We want the band gap of InSnBiTe4 (single layer) to equal 0.325 eV, within 0.005 eV. The setting we vary is the biaxial strain in its plane. Each run is an LDA calculation in SIESTA. Only the following settings can be chosen for a run: -0.75, 0, +0.75 and +1.5 %.

Let us start with 0 %. The result is 0.265 eV.

We are too low. A single run cannot show the right direction. The second run, at +1.5 %, gives 0.325 eV. This result is within the tolerance. No more runs are needed.